### Mg3Cd3Sb4 (P-42m): setting the density by adjusting the pressure

To find the pressure at which Mg3Cd3Sb4 (P-42m) has a density of 5.34 g/cm³ (within 0.03 g/cm³), I did a series of PBEsol runs with VASP. We can run at 0, 1.5, 3 and 6 GPa, but not at anything in between or beyond those.

To begin with I did a run at 0 GPa and got 5.06 g/cm³. So far the value had come out too low. As pressure raises the density, the sensible next step was 1.5 GPa, and that run gave 5.24 g/cm³.

A linear estimate from the last two points puts the target at roughly 2.3 GPa, so the next run was at 3 GPa, the closest available setting, giving 5.40 g/cm³. So the search ends without a match. The target, 5.34 g/cm³, falls between the results for the neighbouring settings 1.5 GPa and 3 GPa, and neither is within the tolerance. The closest result is 5.40 g/cm³, for 3 GPa. On a straight line between the two, the target would be met at about 2.4 GPa.